For 13 crystals of space group P3m1, the mean nearest-neighbour distance is computed candidate by candidate with r2SCAN+rVV10 in the unnamed plane-wave code until one reaches 1.91 Å within 0.02 Å.

For guidance, the already known mean atomic mass of the candidates is tabulated below.

| candidate | mean atomic mass (u) |
|---|---|
| TiSi5C6 | 21.7 |
| ZrSeS | 67.4 |
| ZrWSe4 | 98.5 |
| Y2Bi2AsCl | 117.7 |
| Zr2VCN2 | 45.6 |
| In2SbP | 95.6 |
| HfNbMo2N4 | 64.9 |
| ScInSiS | 55.0 |
| ZrSi3Ge2C2 | 43.1 |
| WMoTe2Se2 | 115.5 |
| In4Se3S | 91.0 |
| Ge3Sn | 84.1 |
| PtSnSeS3 | 81.5 |

Candidates are ordered using a trend found earlier for crystals of space group P3m1, in which a higher mean atomic mass mostly goes with a larger mean nearest-neighbour distance.

For In4Se3S, the first candidate, the calculated mean nearest-neighbour distance is 2.61 Å.

Since the result is too high, the next candidate has a lower mean atomic mass. TiSi5C6, with 21.7 u, gives 1.90 Å.

This crystal is therefore identified as the one sought, and no further candidates are examined.